Which biaxial strain in the (001) plane gives PtS (P4_2/mmc) an elastic constant C12 of 72.0 GPa, within 0.7 GPa, is determined here by calculations with PBEsol in Quantum ESPRESSO. Runs could be performed at -3, -2, -1 and 0 % and at no other settings.

To begin with, a run at 0 % gives 66.7 GPa.

With the first run placed at the extreme end of the range and its result too low, the search could only move in one direction. −1 % was therefore tried next, giving 71.7 GPa. Since this is within the tolerance of the target value, the search was complete after two runs.